### PtIrSiGe (Pm): finding the biaxial strain in the (001) plane that gives the wanted mean nearest-neighbour distance

Our target is a mean nearest-neighbour distance of 2.4488 Å for PtIrSiGe (Pm), within 0.0006 Å. We vary the biaxial strain in the (001) plane and calculate each setting with PBE in GPAW. We restrict the search to 0, +1.2, +2.4 and +3.6 %, since the setup allows runs at these settings only.

We begin with a run at 0 %, which gives 2.4440 Å.

The current value is too low, and stretching a crystal usually moves its atoms apart. The next run therefore uses +1.2 % and returns 2.4489 Å. The value is close enough to 2.4488 Å, so no further runs follow.